Objective: find the share of Hf replaced by Ti at which the volume per atom of HfO2 (P4_2/nmc) reaches 11.03 Å³ within 0.05 Å³. Each run is a PET-MAD-S 1.6 calculation in UPET. Runs are available only at the following settings: 0, 25, 50, 75 and 100 %.

At 0 %, the calculated value is 11.12 Å³.

The first run used a setting at one end of the available range and gave a value above the target. Only settings on one side remain. The next run uses 25 % and gives 10.89 Å³. Since the target of 11.03 Å³ lies between the results for the adjacent settings 0 % and 25 %, and neither is within the tolerance, the search stops here. Best result: 0 %, with 11.12 Å³. The straight line joining both results crosses the target at roughly 10 %.